### Finding the biaxial strain in the (111) plane at which MgZnAl4O8 (F-43m) has the wanted band gap

At which biaxial strain in the (111) plane does MgZnAl4O8 (F-43m) reach a band gap of 4.1 eV, within 0.1 eV? We settle this with PBEsol calculations done in VASP. The setup allows runs at -0.75, 0, +0.75 and +1.5 % only, and nothing in between.

The search begins at 0 %, with a result of 4.4 eV. This is too high. A single run says nothing about which way the value moves, so we tried +1.5 % as well and got 4.1 eV. That meets the target of 4.1 eV within the tolerance, which ends the search after two runs.